### Tuning the minimum optical phonon frequency of Al2CO (P-6m2) by pressure

To find the pressure that brings the minimum optical phonon frequency of Al2CO (P-6m2) to 309.52 cm⁻¹ (within 0.50 cm⁻¹), a series of PBEsol calculations was run in Quantum ESPRESSO. Only the following settings can be checked: 0, 3, 6 and 9 GPa.

First, at 0 GPa: 299.10 cm⁻¹.

The first run used the setting at one end of the range, and its value came out too low. Only settings on one side remain, so 3 GPa is next. It gives 303.11 cm⁻¹.

A straight line through the last two runs reaches the target at about 7.8 GPa. The nearest available setting is 9 GPa, which gives 309.57 cm⁻¹.

Since this is within tolerance, the search ends after three runs.